Finding the pressure at which Al (fcc) reaches a given longitudinal speed of sound

I looked for the pressure at which the longitudinal speed of sound of Al (fcc) comes to 6.8 km/s, within 0.1 km/s, using PBEsol in VASP 6.6.1. The available settings for runs are 0, 3, 6 and 12 GPa, and no others.

At 3 GPa, the first run gives 7.3 km/s. This is above the target, and the direction is not yet known. A second run at 0 GPa gives 6.8 km/s. That is close enough to 6.8 km/s, so no further runs are needed.